We search 10 films that contain iridium for a density of states near the Fermi level of 1.1 states/eV per atom, within 0.1 states/eV per atom. The calculations use PBE in Quantum ESPRESSO. One candidate is done at a time. Each candidate has a known mean nearest-neighbour distance from earlier work. The values are these:

| candidate | crystal structure | film | mean nearest-neighbour distance (Å) |
|---|---|---|---|
| NbIr3(111) | Cu3Au type | 9.1 Å | 2.67 |
| LaIr2Si2(100) | I4/mmm | 8.3 Å | 2.51 |
| ZrIr3(111) | – | 9 Å, Ir at the surface | 2.75 |
| Al3CuIr(11-20) | P3m1 | 4.2 Å | 2.49 |
| NiCuIrRu(110) | Pmm2 | 8.7 Å | 2.55 |
| LaIrSi3(100) | I4mm | 6.4 Å | 2.53 |
| Zr2Cd3Ir3(111) | – | 9 Å, Cd at the surface | 2.69 |
| CoNiIrSi6(100) | I4mm | 5.8 Å | 2.31 |
| PtIrGe2(010) | Pmc2_1 | 18.8 Å | 2.47 |
| PtIrSi2(001) | P2_1/m | 18.3 Å | 2.41 |

For films that contain iridium, a larger mean nearest-neighbour distance mostly goes with a higher density of states near the Fermi level. We use this to pick the next candidate.

LaIr2Si2(100) is calculated first. It gives 0.4 states/eV per atom. The value falls short. The choice moves to a larger mean nearest-neighbour distance: ZrIr3(111), at 2.75 Å. It gives 1.1 states/eV per atom. The result is within the tolerance. The search ends with this crystal.